Screening of crystals of the CsCl type for maximum zone-centre phonon frequency without LO shift

The aim is to find, among 11 crystals of the CsCl type, one with a maximum zone-centre phonon frequency without LO shift of 117.7 cm⁻¹ to within 5.0 cm⁻¹. Candidates are calculated one after another using optB88-vdW in CP2K 2026.2.

Known from earlier calculations, the volume per atom of the candidates is as follows.

| candidate | volume per atom (Å³) |
|---|---|
| TaRu | 15.90 |
| NbMo | 16.96 |
| YAg | 24.00 |
| AlRh | 13.57 |
| InRh | 17.20 |
| GaRh | 14.20 |
| NbRu | 15.97 |
| YRh | 20.10 |
| YCd | 26.28 |
| WMo | 15.92 |
| ScAu | 19.45 |

Among crystals of the CsCl type, a larger volume per atom has mostly gone with a lower maximum zone-centre phonon frequency without LO shift in earlier results. The choice of candidate follows this.

1. As a starting point, YRh is calculated, giving a maximum zone-centre phonon frequency without LO shift of 139.0 cm⁻¹.
2. The value is above the target. Moving to a larger volume per atom, the search turns to YAg (24.00 Å³), which gives 118.1 cm⁻¹.

In total two runs were needed to find the crystal that was looked for.